## Which biaxial strain in the (0001) plane brings ZrSiC2 (R3m) to the target band gap?

We want the biaxial strain in the (0001) plane that brings the band gap of ZrSiC2 (R3m) to 1.921 eV, allowing 0.010 eV either way. Calculations with HSE06@PBE in GPAW 26.7.0 settle this. The geometries come from an earlier relaxation with PBEsol. We can only run the calculation at 0, +1.2, +2.4 and +3.6 %.

We start at +3.6 %, which gives 1.992 eV. A first run at the outermost setting gave a value that was too high. The only way to go from there is toward the other end, so we tried +1.2 % next and got 1.850 eV. Following a straight line through the last two runs, the target falls at about +2.4 %. So the next run is at +2.4 %, the nearest available setting, giving 1.922 eV. The run at +2.4 % gives 1.922 eV, which meets the target. The search took three runs.

The table below lists every run from this section in the order it was carried out.

```json
[
  {"strain (%)": 3.6, "band gap (eV)": 1.992},
  {"strain (%)": 1.2, "band gap (eV)": 1.850},
  {"strain (%)": 2.4, "band gap (eV)": 1.922}
]
```